Finding the right minimum direct gap among crystals that contain scandium

Which of 11 crystals that contain scandium had a minimum direct gap of 2.711 eV, within 0.100 eV? The minimum direct gap was calculated for one candidate at a time with r2SCAN in VASP 6.6.1. Previous calculations supplied the starting point, namely the mean nearest-neighbour distance of each candidate, listed here.

```
candidate      structure  mean nearest-neighbour distance (Å)
KScTeS              Pmm2                               2.7128
Sc2GaN3             P3m1                               2.0312
KScSiO4             P6_3                               1.8539
Sc2AlInN4          P-4m2                               2.0463
ScAlCd4O7       P6_3/mmc                               2.0806
ScTaGe2O6          Fm-3m                               2.1458
ScInO3               R3c                               2.0830
Sc3InN4           P4/mmm                               2.2447
Sc4GeO8             C2/m                               1.9725
Ca2ScSbO6         P4/mmm                               2.0975
Ba4Y2ScSbSe10         Cm                               2.8655
```

This rule held for crystals that contain scandium in earlier results: those with a larger mean nearest-neighbour distance mostly had a smaller minimum direct gap. It shaped the order of the search.

The calculation for KScSiO4, the first candidate, gave 4.872 eV. Since the value was above the target, Sc3InN4 was tried next, with a larger mean nearest-neighbour distance of 2.2447 Å. The result was 0.732 eV. According to a linear estimate, the target corresponded to a mean nearest-neighbour distance of about 2.0579 Å. The best match left was Sc2AlInN4, at 2.0463 Å, giving 2.183 eV. The last two points, on a straight line, placed the target at a mean nearest-neighbour distance of about 1.9741 Å. Among those left, Sc4GeO8 with 1.9725 Å came closest. Its result was 4.127 eV. Fitting a straight line to the two latest results gave a mean nearest-neighbour distance of about 2.0263 Å. The nearest remaining candidate, Sc2GaN3 with 2.0312 Å, yielded 2.750 eV. This crystal met the target, and the search ended there.